This search looks among 8 crystals of space group R3m for one whose maximum zone-centre phonon frequency without LO shift is 928.10 cm⁻¹ within 10.00 cm⁻¹, calculating candidates one by one with MACE-MPA-0 in MACE 0.3.16. Each candidate's mean atomic mass, already known, appears in the table below.

```
candidate    mean atomic mass (u)
Mg6CdTe5Se2                 75.30
SnC                         65.36
Si5Sn3                      62.07
MgCdSe2                     73.66
CsScPBr                     72.19
Li4ZnAg2Sn                  53.45
AlInSbP                     73.63
TaMnB4                      46.52
```

Earlier results for crystals of space group R3m show that those with a higher mean atomic mass mostly have a lower maximum zone-centre phonon frequency without LO shift, and this guided the choice of candidates. The first calculation, for Li4ZnAg2Sn, yields 342.03 cm⁻¹. The value falls short of the target, so the next candidate has a lower mean atomic mass. This is TaMnB4, with 46.52 u, and it gives 924.81 cm⁻¹. That places it within the tolerance, and the search concludes after two runs.